The aim is to find the biaxial strain in the (001) plane at which the density of LaNiCu4 (Cmmm) reaches 8.461 g/cm³, within 0.020 g/cm³. This is determined by calculations with PBEsol in GPAW. The setting can take only the values -3, -2, -1 and 0 %, and no others are available for calculation.

The first run, at 0 %, gives 8.407 g/cm³. At this stage the result was too low. It is known that stretching a crystal usually lowers its density. Accordingly, the search moved to −2 %, where the calculated value was 8.607 g/cm³. A linear estimate from the last two runs places the target near −0.5 %. The closest available setting is −1 %, which gives 8.504 g/cm³. For −1 % the result was 8.504 g/cm³, the closest obtained to the target of 8.461 g/cm³. It nevertheless lies outside the tolerance, as does the result for the other neighbouring setting, and no setting between −1 % and 0 % is available. Linear interpolation between them gives about −0.6 %.